Finding the biaxial strain in the (0001) plane that gives WMoTe3Se (P3m1) a set band gap

Find, with rev-vdW-DF2 in VASP, the biaxial strain in the (0001) plane that gives WMoTe3Se (P3m1) a band gap of 0.651 eV within 0.020 eV. Only the settings -1.2, 0, +1.2 and +2.4 % are available for runs.

At 0 %: 0.583 eV.

This is too low. To find the direction, a second run at +2.4 % gives 0.218 eV.

Reversing direction, the run at -1.2 % gives 0.655 eV.

This lies within the tolerance. Done after three runs.

Interpolated, the value 0.651 eV itself lies at about -1.13 %.